With G0W0@PBE in VASP 6.6.1, the minimum direct gap of 11 crystals of space group P-3m1 is calculated in turn to find one within 0.2 eV of 5.9 eV. Relaxation of the structures was done separately, with r2SCAN. The candidates and their known mean atomic mass are as follows:

| candidate | mean atomic mass (u) |
|---|---|
| Y2O3 | 45.2 |
| YAl5N6 | 25.7 |
| ScAl2GaO6 | 26.5 |
| MgBe2N2 | 14.1 |
| ZrHf2O6 | 60.5 |
| YIn5N6 | 62.3 |
| SrCd2As2 | 92.5 |
| Hf2SnO6 | 63.5 |
| TiSiO4 | 23.3 |
| Mg2ZnO3 | 27.0 |
| BaMg2Bi2 | 120.8 |

Among crystals of space group P-3m1, a higher mean atomic mass mostly goes with lower values of minimum direct gap, according to earlier results. The search uses this.

1. For YAl5N6, the first candidate, the minimum direct gap is 2.1 eV.
2. The value is too low, so MgBe2N2 is tried next for its lower mean atomic mass of 14.1 u. It gives 6.8 eV.
3. By a straight line through the last two points, the target lies at a mean atomic mass near 16.3 u. The closest candidate left, TiSiO4 at 23.3 u, yields 5.8 eV.

This is the crystal that was looked for, and the search ends.